A target longitudinal speed of sound among crystals of three elements

Which of 14 crystals of three elements has a longitudinal speed of sound of 7.1 km/s, within 0.2 km/s? The longitudinal speed of sound is calculated with LDA in VASP, one candidate at a time.

For each candidate, the mean atomic mass is already available:

| candidate | mean atomic mass (u) |
|---|---|
| CdZnS2 (P-4m2) | 60 |
| AlCuO2 (R-3m) | 31 |
| NaAlGe (half-Heusler) | 41 |
| K4SeS (P4/mmm) | 45 |
| ScInN2 (C2/m) | 47 |
| AlBP2 (R3m) | 25 |
| Al3As2P (Imm2) | 44 |
| TiPtGe (half-Heusler) | 105 |
| MgZn3Se4 (Pm-3m) | 67 |
| ZnCdTe2 (P-4m2) | 108 |
| MgBe2P2 (P-3m1) | 21 |
| Mg2CdO3 (P-3m1) | 35 |
| MgNiSb (half-Heusler) | 68 |
| PbZrO3 (cubic perovskite) | 69 |

Previous results for crystals of three elements suggest a link: a higher mean atomic mass mostly comes with a lower longitudinal speed of sound. The choice of candidates follows this.

The first candidate is Al3As2P. Its longitudinal speed of sound comes out as 6.4 km/s. The result is below the target. A crystal with a lower mean atomic mass is next, AlCuO2 at 31 u, and it gives 7.7 km/s. A straight line through the last two results reaches the target at a mean atomic mass near 37 u. Next is Mg2CdO3, closest at 35 u, which gives 7.1 km/s. This is the crystal the search was aiming for.